### Finding a crystal with a chosen maximum zone-centre phonon frequency without LO shift among crystals of space group P3m1

Among 10 crystals of space group P3m1, one with a maximum zone-centre phonon frequency without LO shift of 364 cm⁻¹ is wanted. Results within 20 cm⁻¹ count as a match. The maximum zone-centre phonon frequency without LO shift comes from r2SCAN calculations in the unnamed code, done for one candidate after another. Earlier calculations give the mean nearest-neighbour distance for every candidate. We collect them in the following table.

```
candidate,mean nearest-neighbour distance (Å)
YGa2BN4,1.839
Al3AsP2,2.385
GaIn5SbAs5,2.619
Ta3WC2,2.165
MgGeAsN,2.049
HgCdTe2,2.841
ZrHfCN,2.299
TaWC,2.144
Zn3TeSeS,2.441
Ga3InAs2P2,2.421
```

Earlier results for crystals of space group P3m1 show a trend. Those with a larger mean nearest-neighbour distance mostly have a lower maximum zone-centre phonon frequency without LO shift. We use this to guide the choice. For the first run, I chose HgCdTe2. Its calculated maximum zone-centre phonon frequency without LO shift is 139 cm⁻¹. The result falls short of the target. The next crystal needs a smaller mean nearest-neighbour distance. GaIn5SbAs5 fits this with 2.619 Å. Its result is 241 cm⁻¹. A linear estimate from the last two results gives a mean nearest-neighbour distance of about 2.351 Å. The closest remaining candidate is Al3AsP2, at 2.385 Å. Its result is 443 cm⁻¹. I drew a straight line through the last two results. It meets the target at a mean nearest-neighbour distance of roughly 2.477 Å. Zn3TeSeS is nearest to this, with 2.441 Å, and gives 326 cm⁻¹. The value lies below the target. A crystal with a smaller mean nearest-neighbour distance is therefore next. This is Ga3InAs2P2, at 2.421 Å. The result is 367 cm⁻¹. The result lies within the tolerance. This crystal is the answer, found after five runs.